## A screen of crystals of space group R3m by volume per atom

To find which of 9 crystals of space group R3m reached a volume per atom of 25.715 Å³, within 0.700 Å³, candidates were calculated singly with PBEsol in the unnamed code. Before the search, the mean atomic mass was on hand for all candidates:

```
candidate,mean atomic mass (u)
Al2InB2N5,26.0
HfTi2Cr2N5,44.8
VMo2Si2N5,36.9
NbVPC,46.7
In2SbN,91.4
TaPC2,59.0
In4SbP3,84.2
AgCSN,41.5
GaIn3Sb4,112.7
```

The choice of candidates drew on a pattern seen earlier in crystals of space group R3m: where the mean atomic mass was higher, the volume per atom was mostly larger as well.

HfTi2Cr2N5 was calculated first. Its volume per atom came to 9.424 Å³.

The value was too low, pointing to a higher mean atomic mass. The next candidate, In2SbN with 91.4 u, gave 23.494 Å³.

That was too low, so the next candidate had a higher mean atomic mass: GaIn3Sb4, with 112.7 u. It gave 33.118 Å³.

Here the trail went cold. The wanted crystal, going by the results and the rule that had shaped the search, needed a mean atomic mass between 91.4 u and 112.7 u. Every candidate still waiting to be tried fell outside those bounds. Of all the crystals computed, In2SbN's value of 23.494 Å³ had been the closest.